### The minimum direct gap across crystals of space group P3m1 and how to hit a target

To find which of 11 crystals of space group P3m1 has a minimum direct gap of 3.2 eV within 0.1 eV, we run HSE06@PBE calculations in GPAW 26.7.0, one candidate at a time. The geometries were taken from an earlier relaxation carried out with PBE. The mean atomic mass is already known for each candidate and is listed below.

| candidate | mean atomic mass (u) |
|---|---|
| GePb2SeS2 | 105 |
| Zn3TeSeS | 72 |
| TlAuSnF6 | 70 |
| Zn2GeO3 | 42 |
| Cd5HgSe4S2 | 95 |
| Tl3BiSbCl9 | 90 |
| Cs3SbAsI9 | 124 |
| GaAlSb2 | 85 |
| Zn2Be2SeS3 | 40 |
| Al2CS | 25 |
| La3LuO6 | 69 |

The choice is guided by earlier results for crystals of space group P3m1: those whose mean atomic mass is higher mostly have a minimum direct gap that is smaller. Starting with GaAlSb2, the calculation gives 0.8 eV. The last result is too low, which points to a crystal with a lower mean atomic mass. For Zn2Be2SeS3, with 40 u, we get 3.1 eV. That settles it: this is the crystal the search set out to find.